### Dependence of the density of Hf2MoN3 (P-3m1) on biaxial strain in the (0001) plane

Target: density of Hf2MoN3 (P-3m1) equal to 12.11 g/cm³ ± 0.02 g/cm³, varying the biaxial strain in the (0001) plane. Method: r2SCAN, run in VASP. Calculations are available only at the following settings: -1.2, 0, +1.2 and +2.4 %.

Run 1: at 0 %, result 12.36 g/cm³. Present result: too high. Relevant relation: stretching a crystal usually lowers its density. Next setting: +2.4 %. Result at +2.4 %: 12.10 g/cm³. With this result the target of 12.11 g/cm³ is reached within the tolerance, and the search stops.